Calculations with PBE in Quantum ESPRESSO were used to determine the pressure at which KNbCu2Se4 (Ama2) attains a minimum direct gap of 1.331 eV, within 0.006 eV. Only the settings 0, 1, 2 and 4 GPa are accessible in the present set of runs.

The first run, at 0 GPa, gives 1.451 eV. 1 GPa was tried next, because the first run, made at the end of the range of settings, gave a value that was too high and left candidates on one side only. It gave 1.422 eV. Linear estimation from the last two results places the target near 4.1 GPa, so we ran 4 GPa, which yields 1.332 eV. Since this result is within the tolerance, no further runs were needed. In total, the search took three runs.

The runs described above are listed below in the order in which they were performed.

| pressure (GPa) | minimum direct gap (eV) |
|---|---|
| 0 | 1.451 |
| 1 | 1.422 |
| 4 | 1.332 |